# Adjusting pressure to reach a set mean nearest-neighbour distance for LiCoSeO (R3m)

PBE+U calculations in SIESTA are used to find at which pressure the mean nearest-neighbour distance of LiCoSeO (R3m) equals 2.1130 Å, within 0.0020 Å. The accessible settings are limited to 0, 1.5, 3, 4.5 and 6 GPa, and no intermediate values can be run.

At 0 GPa, the first run gives 2.1390 Å. At this stage the value is too high. Given that pressure usually brings the atoms closer together, 3 GPa is the setting to try next, and it gives 2.1218 Å. The last two runs, joined by a straight line, put the target near 4.5 GPa. 4.5 GPa is the closest available setting and gives 2.1136 Å. This meets the target of 2.1130 Å within the tolerance, and no further runs are needed after three runs.